Which of 12 crystals that contain iodine has a maximum zone-centre phonon frequency without LO shift of 197.40 cm⁻¹ within 20.00 cm⁻¹? To answer this, candidates were calculated one after another using LDA as implemented in SIESTA 5.4.2. The mean nearest-neighbour distance of each candidate, as known from earlier calculations, is listed in the table below.

| candidate | structure | mean nearest-neighbour distance (Å) |
|---|---|---|
| NbWI2N2 | Cm | 2.2973 |
| MgZnPI | P3m1 | 2.4145 |
| SrCaSbI | Pmmm | 3.1337 |
| Mg2AsI | R3m | 2.6023 |
| Ti2IBrN2 | Pmm2 | 2.2146 |
| BiSbS2I2 | Pmn2_1 | 2.7928 |
| Sn2SbI | P-6m2 | 3.1285 |
| InTlI2 | P4/mmm | 3.5274 |
| TaAsI | P-6m2 | 2.6926 |
| CsPbI3 | cubic perovskite | 3.3388 |
| Sr2IBr3 | P-6m2 | 2.9244 |
| CaMgAsI | Pmm2 | 2.6986 |

For crystals that contain iodine, earlier calculations indicate that the maximum zone-centre phonon frequency without LO shift is mostly lower where the mean nearest-neighbour distance is larger. This relation informed the order in which candidates were examined.

1. We began with CsPbI3, obtaining a maximum zone-centre phonon frequency without LO shift of 101.75 cm⁻¹.
2. Since the result is too low, a candidate with a smaller mean nearest-neighbour distance was selected, namely Sn2SbI (3.1285 Å), which gives 145.69 cm⁻¹.
3. The last two results, connected by a straight line, point to a mean nearest-neighbour distance of around 2.8810 Å. Of those remaining, Sr2IBr3 lies nearest at 2.9244 Å and yields 192.73 cm⁻¹.

The search thus ends with this crystal, whose value agrees with the target of 197.40 cm⁻¹ within the tolerance.